Calculations with PBEsol in VASP 6.6.1 are used to establish the biaxial strain in the (0001) plane that gives Ta3CrMo2N6 (P3m1) a volume per atom of 9.99 Å³, to within 0.01 Å³. No settings other than -0.5, 0, +0.5 and +1 % are available for runs.

The initial run is carried out at 0 % and gives 9.92 Å³.

A value that is too low has been obtained up to this point. Given that stretching a crystal usually gives it more volume, the next run is made at +1 %. The result is 10.08 Å³.

A straight line through the last two runs reaches the target at about +0.44 %. The nearest available setting, +0.5 %, gives 10.00 Å³.

The result agrees with the target, 9.99 Å³, to within the tolerance. The search is therefore stopped.

In the table below, each run is given in the order in which it was performed.

\begin{tabular}{lr}
\hline
strain (\%) & volume per atom (Å³) \\
\hline
0 & 9.92 \\
1 & 10.08 \\
0.5 & 10.00 \\
\hline
\end{tabular}